At which biaxial strain in the (11-20) plane does the Fermi velocity of MnSe (NiAs type) reach 4.134 ×10⁵ m/s, within 0.006 ×10⁵ m/s? We answer this with RPBE calculations in GPAW 26.7.0. All structures had been relaxed with PBEsol before these calculations. Runs can be performed at 0, +1.2, +2.4 and +3.6 %, but not at any intermediate setting.

A first run at +3.6 % gives 4.163 ×10⁵ m/s.

Starting from an extreme setting, the first result came out too high. This leaves the settings on one side only, and the next run, with +2.4 %, yields 4.134 ×10⁵ m/s.

The result falls within the tolerance, and no further runs are needed.